Using rev-vdW-DF2 in Quantum ESPRESSO 7.5, we search for the pressure at which the band gap of InBi3S6 (R3m) equals 0.638 eV within 0.006 eV. In this exercise, calculations are limited to 0, 0.5, 1 and 1.5 GPa.

At 0 GPa, the first calculation gives 0.725 eV. With 0.5 GPa, the next run gives 0.674 eV. This is the only direction left, because the first run used the last setting at one end of the range and its value was too high. Drawing a straight line through the last two results, we expect the target at about 0.85 GPa. We run at the closest available setting, 1 GPa, and get 0.634 eV. We are within the tolerance now, so the search stops here after three runs.